Selection of crystals that contain niobium by formation energy

Among 10 crystals that contain niobium, one is sought whose formation energy equals −3.142 eV/atom, to within 0.060 eV/atom. Candidates are calculated one after another with OFR2, using VASP 6.6.1. The candidates and their known values of the mean atomic mass are presented in the following table.

| candidate | mean atomic mass (u) |
|---|---|
| TiNb3Al12 (Im-3m) | 40.6 |
| TaNb7 (I4/mmm) | 103.9 |
| Nb4Co4Si3Ge (P-43m) | 63.7 |
| NbC (WC type) | 52.5 |
| BaSrNbAlO6 (F-43m) | 44.1 |
| Nb7V (I4/mmm) | 87.7 |
| ZrTaNb2N4 (P3m1) | 64.3 |
| Nb2CrMo3 (R-3m) | 87.6 |
| ZrNb2VN4 (P3m1) | 48.0 |
| TaNb5 (F-43m) | 107.6 |

Prior results for crystals that contain niobium suggest that the formation energy is mostly higher where the mean atomic mass is higher, and the search makes use of this relation.

Starting with TaNb5, the calculated formation energy amounts to 0.137 eV/atom. As the result is too high, BaSrNbAlO6 is chosen next, its mean atomic mass of 44.1 u being lower. It produces −3.111 eV/atom. With this value the search is complete, as this crystal meets the requirement.